### ZrSeS (single layer): choice of biaxial strain in its plane for a target film height

For ZrSeS (single layer), the biaxial strain in its plane is varied until the film height comes within 0.008 Å of 3.085 Å. All runs use PET-OMat-S in UPET. Calculations can be run at -1.5, 0, +1.5 and +3 % and at no other settings.

First run: 3.036 Å at 0 %. The value is below the target. A second run at +1.5 % is needed to find the direction. It gives 2.982 Å.

The next setting comes from a straight line through the last two runs, which gives about -1.4 %. The nearest available choice is -1.5 %. The run there gives 3.088 Å. This is within the tolerance of the target. The search ends.